Finding the pressure that gives BeTe (zinc blende) a wanted elastic constant C12

Using LDA in Quantum ESPRESSO 7.5, the elastic constant C12 of BeTe (zinc blende) is calculated at several values of the pressure until it comes to 51.00 GPa, within 1.00 GPa. Possible runs are restricted to the settings 0, 2, 4 and 6 GPa.

Starting at 0 GPa, the value comes out as 43.24 GPa.

First run: extreme setting, value too low. Only the settings on one side remain, so 4 GPa comes next. Result: 57.99 GPa.

A linear estimate through the two latest runs points to about 2.1 GPa. Taking the nearest setting, 2 GPa, we obtain 50.69 GPa.

With this, the target 51.00 GPa is met within the tolerance. The search is complete.

All runs from this search are collected below in the order they were carried out.

```
pressure (GPa)  C12 (GPa)
0                   43.24
4                   57.99
2                   50.69
```